Among 10 crystals of space group P3m1, a crystal with a maximum zone-centre phonon frequency without LO shift of 237.9 cm⁻¹, within 9.0 cm⁻¹, is sought. Each maximum zone-centre phonon frequency without LO shift comes from a Stillinger-Weber calculation in LAMMPS, done one candidate after another. The table below lists the bulk modulus of each candidate, taken from earlier calculations.

| candidate | bulk modulus (GPa) |
|---|---|
| Zn5Hg3S8 | 87 |
| Zn6Te3Se2S | 83 |
| Cd3Hg3Te5Se | 44 |
| Cd8TeSe3S4 | 56 |
| ZnHg2S3 | 82 |
| Zn5HgTe3Se3 | 68 |
| Zn5CdTe3S3 | 88 |
| Zn2HgTeSe2 | 62 |
| Cd3Hg5S8 | 66 |
| Cd4Hg2Te5Se | 44 |

The choice is guided by earlier results for crystals of space group P3m1: those with a higher bulk modulus mostly have a higher maximum zone-centre phonon frequency without LO shift.

1. Starting with Cd3Hg5S8, the maximum zone-centre phonon frequency without LO shift comes out as 374.8 cm⁻¹.
2. Too high. Next comes Cd3Hg3Te5Se, whose bulk modulus is lower at 44 GPa, and it gives 232.8 cm⁻¹.

That value lies within the tolerance, and the search among crystals ends here after two runs.